To pin down the strain along the line at right angles to a shortest lattice vector under uniaxial stress at which GaInSe2 (single layer) had a band gap of 1.74 eV, within 0.01 eV, a series of SCAN runs was made in VASP. The calculations started from structures that had already been relaxed with PBE. Only a fixed set of settings was available for the simulations: -1.6, -0.8, 0, +0.8 and +1.6 %.

A first calculation at -1.6 % yielded 1.82 eV. The first run had used the setting at one end of the range, and its value came out too high. That left only settings on one side, so the next run used -0.8 %, which gave 1.77 eV. Fitting a straight line to the last two runs gave an estimate of about -0.32 %. The closest available setting was 0 %, and it yielded 1.72 eV. The search ended without a match. Between -0.8 % and 0 %, adjacent in the list of settings, the result passed through 1.74 eV, but neither run was close enough. The nearer result belonged to 0 %, at 1.72 eV. Drawing a straight line between the two suggested the target would be reached at roughly -0.32 %.

The following table gathers the runs described so far, from first to last.

```
strain (%)	band gap (eV)
-1.6	1.82
-0.8	1.77
0	1.72
```